One of 11 crystals of three elements is to be identified whose maximum zone-centre phonon frequency without LO shift comes to 413.43 cm⁻¹, within 8.00 cm⁻¹. The candidates are calculated in turn with PET-OMat-S in UPET. For each candidate, the table below gives the bulk modulus obtained in previous calculations.

```
candidate,structure,bulk modulus (GPa)
LaOs3Pb2,P6/mmm,139
TaAl2Ni,I4/mmm,139
CoNiSe4,P2/m,95
VWSi4,Cmmm,190
TlIr2Ge2,P-3m1,133
Sr2Cd5Pt5,P-6m2,81
Ni3CuAg2,P3m1,139
CoNiRu,P3m1,202
ZrPdSi2,Pmn2_1,144
Cr3GaN,Pm-3m,196
VFeNi6,Fm-3m,196
```

For crystals of three elements, previous calculations indicate that the maximum zone-centre phonon frequency without LO shift is mostly higher where the bulk modulus is higher. The candidates are selected on this basis. For TlIr2Ge2, the first candidate, the calculation gives 269.87 cm⁻¹. The result falls short of the target. The next candidate is therefore VWSi4, whose bulk modulus is higher at 190 GPa. Its result is 416.59 cm⁻¹. The crystal sought has thereby been found, after two runs in total.